We search for the strain along [010] under uniaxial stress that brings the mean nearest-neighbour distance of AlGaIn2O6 (Cm) to 1.933 Å, within 0.001 Å, using PBEsol calculations in VASP 6.6.1. Runs can be made at -3, -2, -1 and 0 % and at no other settings.

The first run, at 0 %, gives 1.936 Å.

Because stretching a crystal usually moves its atoms apart, a value that is too high points to the next setting, -1 %. It gives 1.932 Å. With the target of 1.933 Å met within tolerance, no further run is needed. The search took two runs.